### What biaxial strain in the (110) plane gives ZnS (zinc blende) the in-plane stress we want?

The question here is which biaxial strain in the (110) plane brings the in-plane stress of ZnS (zinc blende) to −3.14 GPa, within 0.30 GPa. We answer it with PET-MAD-S 1.6 calculations in UPET 0.3.1. Only -2, -1, +1 and +2 % are available as settings for the runs.

The first run, at +2 %, gives 2.76 GPa.

The value so far is too high. Since more stretching needs more tensile stress, the next setting to try is +1 %, which gives 1.40 GPa.

Drawing a straight line through the last two results puts the target near −2.3 %. We take −2 %, the closest setting on offer, and get −2.95 GPa.

With this result inside the tolerance, the search is complete after three runs.

For reference, here are all the runs, in the order they were carried out.

| strain (%) | in-plane stress (GPa) |
|---|---|
| 2 | 2.76 |
| 1 | 1.40 |
| −2 | −2.95 |